## Screening crystals that contain gallium by effective electron mass

Which of 12 crystals that contain gallium has an effective electron mass of 0.299 mₑ, within 0.010 mₑ? We calculate the effective electron mass for one candidate at a time, with PBE+D3(BJ) in CP2K 2026.2. The crystal structures come from an earlier relaxation with PBEsol.

For each candidate, earlier calculations provide the minimum direct gap. We list these values below.

```
candidate,structure,minimum direct gap (eV)
Al3GaIn2N6,Cm,1.632
Al2Ga3InAs6,P31m,0.457
Al4Ga2As5P,P3m1,1.063
Al2Ga3InN6,Cm,1.780
ZnAlGaO4,Imma,3.285
AlGa5As2P4,Cm,1.356
Al3GaO6,R3,4.879
GaBSeO2,Ima2,1.658
Zn2GaInO5,P6_3/mmc,1.266
AlGaInP3,Imm2,1.504
AlGaInN3,P3m1,0.800
Al2GaSb2As,Imm2,0.626
```

Earlier data on crystals that contain gallium show a trend. Those with a larger minimum direct gap mostly also have a larger effective electron mass. We let this trend guide the search.

First we calculate AlGaInN3. We get 0.153 mₑ. This is too low. So we pick a crystal with a larger minimum direct gap: ZnAlGaO4, with 3.285 eV. It gives 0.294 mₑ. So this crystal is the one we want. The search ends.